Target: an electron affinity of 2.38 eV, with a tolerance of 0.10 eV, from a pool of 14 films that contain oxygen. We calculate candidates one by one with HSE06@PBE in GPAW 26.7.0. The crystal structures were relaxed beforehand with PBE, a different method from the one used here. Earlier calculations give the band gap of each candidate. The table below lists them.

\begin{tabular}{lrrr}
\hline
candidate & crystal structure & film & band gap (eV) \\
\hline
Ga2O3(11-20) & R-3 & 5.1 Å & 3.66 \\
Na4ZrCO6(100) & C2 & 14.0 Å & 4.39 \\
Sr2ZrSnO6(100) & I4/m & 5.8 Å & 4.53 \\
AlInO3(010) & Cc & 12.3 Å & 3.70 \\
HfSnO4(100) & P-42\_1m & 9.7 Å & 4.00 \\
HfO2(100) & Pca2\_1 & 10.6 Å & 5.92 \\
RbAlO2(010) & Pna2\_1 & 8.0 Å & 4.34 \\
Y2HfO5(001) & Cmcm & 10.9 Å & 4.53 \\
LaNbSi2O8(100) & I-4m2 & 10.4 Å & 4.26 \\
MgZn2CdO4(11-20) & P3m1 & 5.0 Å & 3.00 \\
ZrSiO4(100) & I-4m2 & 5.6 Å & 4.99 \\
ZrHfO4(100) & Cmmm & 13.8 Å & 5.63 \\
GaBiO3(001) & C2/m & 13.8 Å & 3.20 \\
AlGaO3(100) & C2/m & 11.8 Å & 4.74 \\
\hline
\end{tabular}

The choice follows a trend seen for films that contain oxygen. Earlier results show that a larger band gap mostly comes with a smaller electron affinity.

First up is AlInO3(010), which gives 4.15 eV. Too high. We move to a larger band gap and take AlGaO3(100), with 4.74 eV, which gives 3.45 eV. Above the target, so a larger band gap is next: ZrHfO4(100) with 5.63 eV. Result: 2.94 eV. Since that is too high, we choose HfO2(100), with a larger band gap of 5.92 eV, and obtain 2.37 eV. That matches the target 2.38 eV within the tolerance, so this is the crystal we wanted.